**The Young's modulus of SiC (zinc blende) as a function of pressure**

Using PBE in VASP, we looked for the pressure at which the Young's modulus of SiC (zinc blende) comes to 455.2 GPa, allowing a deviation of 2.0 GPa. The available runs are restricted to 0, 2, 4 and 8 GPa, and intermediate settings were not computed.

The search began at 0 GPa, where the value is 433.7 GPa.

With the first run at an extreme setting giving too low a value, there was only one way to go, and 4 GPa was run next, giving 447.3 GPa.

From a straight line through the two latest points, the target should lie at about 6.3 GPa. The closest setting, 8 GPa, gives 459.6 GPa.

The neighbouring settings 4 GPa and 8 GPa bracket the target of 455.2 GPa, but both results fall outside the tolerance, and the search stops without a match. The nearest result is 459.6 GPa at 8 GPa. Joining the two results by a straight line gives about 6.6 GPa for the target.